### Biaxial strain in the (110) plane required for a specified density in InSb (zinc blende)

For InSb (zinc blende), the biaxial strain in the (110) plane is varied until the density equals 5.597 g/cm³ within 0.010 g/cm³. Each run is an SG4 calculation in VASP. Runs are available only at the following settings: -1.6, -0.8, 0, +0.8 and +1.6 %.

A first calculation at 0 % returns 5.683 g/cm³.

Status: too high. Because stretching a crystal usually lowers its density, the search moves to +0.8 %, which yields 5.629 g/cm³.

A straight line through the last two runs reaches the target at about +1.27 %. The nearest available setting is +1.6 %, which gives 5.570 g/cm³.

The results for the adjacent settings +0.8 % and +1.6 % enclose 5.597 g/cm³, yet each lies outside the tolerance. The closest result belongs to +1.6 % and amounts to 5.570 g/cm³. Joining the two results by a straight line gives an estimate of about +1.23 % for the target.